Aim of this series: pick out, from 8 crystals of space group P3m1, a crystal with a band gap of 0.7 eV within 0.1 eV, calculating one candidate at a time with HSE06@PBE in GPAW 26.7.0. Geometry: relaxed with r2SCAN prior to the calculations recorded here.

Known beforehand, the mean atomic mass of each candidate is listed below.

| candidate | mean atomic mass (u) |
|---|---|
| CsMgBiH6 | 41 |
| ZnCd2HgS4 | 77 |
| Al5In3N8 | 37 |
| Zn3Cd3SeS5 | 64 |
| AlGa3In2P6 | 54 |
| KMgBiH6 | 31 |
| Ge2SnTe2Se | 100 |
| HfSi2GeO8 | 36 |

The next candidate was chosen using earlier results for crystals of space group P3m1, in which a higher mean atomic mass mostly came with a smaller band gap.

1. A first calculation on KMgBiH6 gave a band gap of 3.4 eV.
2. Since the value was too high, the next candidate needed a higher mean atomic mass. Zn3Cd3SeS5, at 64 u, was run and gave 2.2 eV.
3. Result too high. Moved to a higher mean atomic mass with ZnCd2HgS4 (77 u): 1.6 eV.
4. From a straight line through the last two points, the target lay at a mean atomic mass of about 96 u. Ge2SnTe2Se, at 100 u, was the closest match left, and it gave 0.7 eV.

That matched the target of 0.7 eV within the tolerance, and the search among crystals stopped here.